It is to be determined at which pressure a volume per atom of 35.1 Å³ ± 0.2 Å³ is obtained for HgTe (zinc blende). PET-OMat-S calculations are run in UPET 0.3.1 for this. Only the settings 0, 1, 2, 3 and 4 GPa can be used for the runs.

The first run is made at 0 GPa, and 37.1 Å³ is obtained.

It is known that pressure lowers the volume per atom. With the current value too high, the search was therefore moved to 1 GPa, which gave 36.0 Å³.

From a straight line through the last two results, the target is expected near 1.8 GPa. The run is made at 2 GPa and gives 35.1 Å³.

With this, the target of 35.1 Å³ is met within the tolerance, and the search is ended.

A complete list of the runs described above is given in the following table, in order of execution.

| pressure (GPa) | volume per atom (Å³) |
|---|---|
| 0 | 37.1 |
| 1 | 36.0 |
| 2 | 35.1 |